Among 11 crystals of space group F222, we look for one whose lattice parameter b comes to 8.4150 Å within 0.0400 Å, calculating the lattice parameter b with PET-OMAD-S in UPET for one candidate after another.

The candidates are listed below together with their mean atomic mass, which is known already.

| candidate | mean atomic mass (u) |
|---|---|
| ZrTiSi2Ge2 | 56.75 |
| Sr10Si3Ge3 | 73.65 |
| HfTaSi4 | 78.63 |
| ScTaGe4 | 86.07 |
| ScTaGa2As2 | 85.87 |
| ScTaIn2As2 | 100.90 |
| HfTiSi2Ge2 | 71.30 |
| ScNbGe4 | 71.40 |
| TiVGe4 | 64.89 |
| ScNbSn4 | 102.12 |
| ScNbSi4 | 41.70 |

For crystals of space group F222, earlier results suggest a simple guide: a higher mean atomic mass usually comes with a larger lattice parameter b. The choice of candidates follows this rule.

For the first candidate, ScNbSn4, the lattice parameter b is found to be 9.4049 Å.

Being too high, this points towards a lower mean atomic mass. The candidate HfTaSi4, with a mean atomic mass of 78.63 u, gives 8.3906 Å.

The value lies within the tolerance, so this is the crystal the search was meant to find.